Which strain along [0001] under uniaxial stress brings the mean nearest-neighbour distance of Lu4Ag2AuIr (R-3m) to 2.855 Å within 0.005 Å? Runs with PBEsol in VASP 6.6.1 answer this. Calculations exist for -3.6, -2.4, -1.2 and 0 % and for no other settings.

The first run, at 0 %, gives 2.915 Å. The current value is too high, and stretching a crystal usually moves its atoms apart. We therefore try -2.4 % and get 2.855 Å. That matches 2.855 Å within the tolerance, and the search is done.